The target was a bulk modulus of 141 GPa, within 4 GPa. The candidates were 16 crystals that contain magnesium. I calculated one at a time, with MACE-MPA-0 in MACE 0.3.16. These are the formation energies from earlier calculations, one per candidate.

| candidate | structure | formation energy (eV/atom) |
|---|---|---|
| Mg3ZnCd4O8 | P1 | -1.788 |
| SrMgO4 | P2_1/c | -1.901 |
| MgSeO | R3m | -1.319 |
| MgHfZnSiO6 | R3 | -2.760 |
| MgGe2B2 | Pnnm | 0.265 |
| Mg4SiPbO8 | F-43m | -2.444 |
| MgZn4CdO6 | Cm | -1.686 |
| MgNi2Ge | Heusler | -0.288 |
| MgCdO2 | P-4m2 | -1.930 |
| Mg4As2S | P4/mmm | -0.595 |
| Mg2SiSnN4 | I-4 | -0.780 |
| Mg4As2Se | P4/mmm | -0.553 |
| Mg2ZnHgO4 | P4/mmm | -1.655 |
| CaMgRh4O8 | F-43m | -1.443 |
| LiMg2Ag3 | P-3m1 | -0.247 |
| Mg6ZnCdSe8 | C2/m | -1.033 |

I chose by formation energy. In earlier results for crystals that contain magnesium, crystals with a higher formation energy mostly have a lower bulk modulus. First up was SrMgO4. The result was 100 GPa. That falls short. A crystal with a lower formation energy should help, so I ran MgHfZnSiO6, whose formation energy is -2.760 eV/atom. It gave 147 GPa. Drawing a straight line through the last two points gives a formation energy of roughly -2.650 eV/atom. Mg4SiPbO8, at -2.444 eV/atom, is the nearest one left. It gave 143 GPa. This one fits, so I stopped here.